Using PBE+D3 calculations in SIESTA, one crystal at a time, we look among 12 crystals that contain aluminium for a band gap of 0.51 eV, within 0.10 eV.

Earlier calculations give the mean nearest-neighbour distance of each candidate, as listed in the table below.

```
candidate                  mean nearest-neighbour distance (Å)
GaAlAs2 (P3m1)                                            2.48
Al2GaInSbAs5 (Cm)                                         2.53
Al2GaSb2As5 (Cm)                                          2.54
LaAlO3 (cubic perovskite)                                 2.06
AlGaIn2P4 (P-42m)                                         2.44
AlInAs2 (R3m)                                             2.52
Al2SeS (P-6m2)                                            2.41
Li3AlGa2O6 (C2/m)                                         1.90
AlGaIn2N4 (Cm)                                            1.99
AlIn3P4 (P-43m)                                           2.47
Al2PN (R3m)                                               2.04
LaAlO3 (Imma)                                             2.03
```

For crystals that contain aluminium, earlier results indicate that mean nearest-neighbour distance and band gap mostly run against each other. A larger mean nearest-neighbour distance tends to mean a smaller value of band gap, and we let this steer the search. For AlGaIn2P4, our first candidate, the result is 1.22 eV. The value lies above the target, so the next candidate should have a larger mean nearest-neighbour distance. We take Al2GaInSbAs5, with 2.53 Å, and obtain 0.35 eV. From a linear estimate through the last two results, the target should lie at a mean nearest-neighbour distance near 2.51 Å. Of the candidates still open, AlInAs2 at 2.52 Å is nearest. It gives 0.57 eV. The result meets the condition, so this is the crystal sought, found after three runs.